For Ti5Ga4 (P6_3/mcm), we want the strain along [0001] under uniaxial stress at which its density equals 6.06 g/cm³ within 0.01 g/cm³. Runs with PBEsol in GPAW 26.7.0 settle this. Only the settings 0, +1, +2 and +3 % were available for the calculations.

The first run, at 0 %, gives 6.13 g/cm³. The value so far is too high. Since stretching a crystal usually lowers its density, the next setting should lie on the side that corrects this, so we try +2 %, which gives 6.06 g/cm³. That is close enough to the target of 6.06 g/cm³, and the search stops after two runs.